Search over strain along [0001] under uniaxial stress for a wanted volume per atom of YNbSN2 (P-6m2)

The strain along [0001] under uniaxial stress at which the volume per atom of YNbSN2 (P-6m2) reaches 14.528 Å³, within 0.005 Å³, was determined by calculations with PBEsol in VASP 6.6.1. Runs can only be carried out at the following settings: -0.5, 0, +0.5 and +1 %.

A first run was made at +1 % and gave 14.598 Å³. The run so far gave a value that is too high, and stretching a crystal usually gives it more volume. This points towards +0.5 %, which was run next and gave 14.562 Å³. A linear estimate from the last two runs puts the target at about +0.03 %, so the nearest setting available, 0 %, was used next. It gave 14.527 Å³. This lies within the tolerance, and the search was stopped after three runs.